The aim is to find, among 8 crystals of four elements, one whose formation energy equals -0.4254 eV/atom within 0.0900 eV/atom. Candidates are calculated one at a time with PBEsol, using Quantum ESPRESSO.

The following table lists the volume per atom of the candidates, taken from earlier calculations.

| candidate | structure | volume per atom (Å³) |
|---|---|---|
| Ca2TiFeO6 | P4/mmm | 10.689 |
| GaBSbAs | P3m1 | 19.420 |
| Al2InP2N | Pm | 18.151 |
| TiNbAlC | P-6m2 | 13.893 |
| Al4SbAsP2 | Cm | 22.965 |
| ZrHfMo2O8 | Pmmm | 10.265 |
| LaYPt4Si4 | P4mm | 17.354 |
| Hf4Ni4Si3Pb | P-43m | 16.608 |

The choice of candidates follows a trend from earlier results for crystals of four elements: a larger volume per atom mostly comes with a higher formation energy.

1. We start with Ca2TiFeO6, which gives -2.6408 eV/atom.
2. This is below the target, so a crystal with a larger volume per atom is next: GaBSbAs, with 19.420 Å³. It gives 0.2209 eV/atom.
3. Drawing a straight line through the last two points gives a volume per atom of about 17.448 Å³ for the target. LaYPt4Si4, with 17.354 Å³, is the nearest of those left and gives -1.1550 eV/atom.
4. From the last two results, a linear estimate suggests a volume per atom of about 18.450 Å³. Among the remaining crystals, Al2InP2N (18.151 Å³) is closest, and its value is -0.4491 eV/atom.

The search is thus complete after four runs, with this crystal as the result.